At which biaxial strain in the (0001) plane does the density of TiB2 (P6/mmm) come to 4.660 g/cm³, give or take 0.010 g/cm³? We answer this with PBEsol runs in the unnamed code. The available settings are limited to -1, 0, +1 and +2 %, and the answer must be sought among these.

The first run, at +1 %, gives 4.525 g/cm³.

The value so far is too low. Since stretching a crystal usually lowers its density, the next run uses -1 %, which gives 4.666 g/cm³.

This falls within the tolerance of the target, and the search ends after two runs.